For ZrNbN2 (P4/mmm), the Fermi velocity depends on the biaxial strain in the (110) plane. This search finds the biaxial strain in the (110) plane that gives a Fermi velocity of 8.18 ×10⁵ m/s, within 0.03 ×10⁵ m/s. The calculations are done with PBE in SIESTA. Calculations are restricted to the settings -3.6, -2.4, -1.2 and 0 %.

The first run is at 0 %. It gives 7.94 ×10⁵ m/s. With −2.4 %, the second run gives 8.47 ×10⁵ m/s. It is chosen because the first run, made at the end of the range, gave a value that is too low. Only one side of the range was left to search. Fitting a straight line to the last two runs gives an estimate of −1.1 %. The run is made at −1.2 %, the nearest available setting. The result is 8.19 ×10⁵ m/s. The target of 8.18 ×10⁵ m/s is reached within the tolerance. The search stops after three runs.